This part of the work searches over strain along [111] under uniaxial stress for ZnTe (zinc blende) until its band gap matches 1.061 eV to within 0.009 eV, using PBE+D3 calculations in VASP 6.6.1. The available settings are 0, +1, +2 and +3 %, and nothing in between can be run.

First up is the run at 0 %, which gives 1.242 eV. A value that is too high from the very end of the range narrows things down to one side. Our next run therefore used +1 %, and it returned 1.188 eV. The linear estimate from the two most recent runs is about +3.4 %, so we went to the nearest available setting, +3 %. That gives 1.065 eV. This meets the target of 1.061 eV within the tolerance, and the search is finished.